**Finding a suitable band gap among crystals that contain tin**

We have 10 crystals that contain tin and want one with a band gap of 3.4 eV, within 0.1 eV. The band gap is calculated for one candidate at a time, with TPSS using VASP 6.6.1. The crystal structures were relaxed beforehand with r2SCAN, a different method from the one used for these values. Each candidate's mean atomic mass is known in advance. The values are as follows.

```
candidate      structure  mean atomic mass (u)
ZrHfSnS6            P3m1                  64.5
Si4GeSn3              P2                  67.6
Cu2PdSn           P2_1/m                  88.1
SnSeS                 C2                  76.6
KLaZrSnO6            I-4                  48.4
SnC               P6_3mc                  65.4
HfSnPb2O6           Pmm2                  80.8
CdSnO3              C2/m                  55.8
Hf4SiGeSn2O16      P-4m2                  54.5
Hf3SnSe8              P2                 107.2
```

For crystals that contain tin, a higher mean atomic mass has mostly gone together with a smaller band gap in earlier results. We use this to decide which candidate to try.

For the first candidate, SnSeS, the band gap is 0.7 eV. That is too low, so the next candidate should have a lower mean atomic mass: Hf4SiGeSn2O16, at 54.5 u. It gives 3.4 eV. That is close enough to 3.4 eV, and the search ends with this crystal.